A search was made for the share of In replaced by Al at which the volume per atom of ScIn3O6 (R3) equals 12.4 Å³ to within 0.2 Å³, using PBEsol as implemented in VASP. Only the settings 0, 33.3, 66.7 and 100 % can be examined, as the runs are restricted to these values.

The value obtained at 33.3 %, the starting point, is 11.3 Å³. The value is too low, but the direction of the required change is not yet known. A calculation at 100 % gives 9.2 Å³.

Reversing direction, the calculation at 0 % gives 12.5 Å³. That result falls within the tolerance, which brought the search to an end. By interpolation, the value would equal 12.4 Å³ precisely at approximately 2.8 %.